Goal: a minimum optical phonon frequency of 73 cm⁻¹, to within 2 cm⁻¹. The candidates are 15 crystals of space group Pmm2. MACE-MPA-0 calculations in MACE are run for one at a time.

Earlier calculations give the bulk modulus of each candidate. The table lists them.

\begin{tabular}{lr}
\hline
candidate & bulk modulus (GPa) \\
\hline
GaIn3SbN3 & 84.68 \\
FeNi2Pt & 212.71 \\
Ti2Ta2Si3Ge & 135.77 \\
B4SbAsP2 & 157.62 \\
Cu3Pd3Sn2 & 117.64 \\
Al4Ni2CuIr & 181.20 \\
Fe3CoNi5Pd3 & 184.92 \\
Ag3Pd3Sn2 & 91.11 \\
ZnCdSeS & 52.10 \\
NiCu4PdSn2 & 123.02 \\
Co2AgIr & 148.59 \\
MnCoCuPd & 145.72 \\
SrCaPI & 29.87 \\
TaBe2SbAs4 & 78.97 \\
Ti3Co2Ni2Si5 & 147.85 \\
\hline
\end{tabular}

A rule from earlier results applies to crystals of space group Pmm2. Those with a higher bulk modulus mostly have a higher minimum optical phonon frequency. So the bulk modulus guides the choice.

For Ti2Ta2Si3Ge, the first candidate, the calculation gives 82 cm⁻¹.

Too high. We move to a lower bulk modulus and pick Cu3Pd3Sn2 (117.64 GPa). The result is 73 cm⁻¹.

This is within the tolerance. It is the crystal we were looking for.